# Determination of the share of Ge replaced by Si that gave MgCo6Ge6 (P6/mmm) the wanted mean nearest-neighbour distance

The task was to find the share of Ge replaced by Si at which the mean nearest-neighbour distance of MgCo6Ge6 (P6/mmm) reached 2.371 Å, within 0.002 Å. This was determined with PET-OMat-S calculations in UPET 0.3.1. The calculations could be set up at 0, 33.3, 66.7, 83.3 and 100 % and at no other settings.

A first calculation at 33.3 % returned 2.413 Å.

The first value was above the target. A probe at 0 % was made next and yielded 2.448 Å.

A linear estimate from the last two results put the target at about 73 %. The run was made at 66.7 %, the closest setting, and gave 2.372 Å.

The result met the target of 2.371 Å within the tolerance, so no further runs were made.

A complete log of the runs, in order of execution, follows.

```
share replaced (%)  mean nearest-neighbour distance (Å)
33.3                                              2.413
0                                                 2.448
66.7                                              2.372
```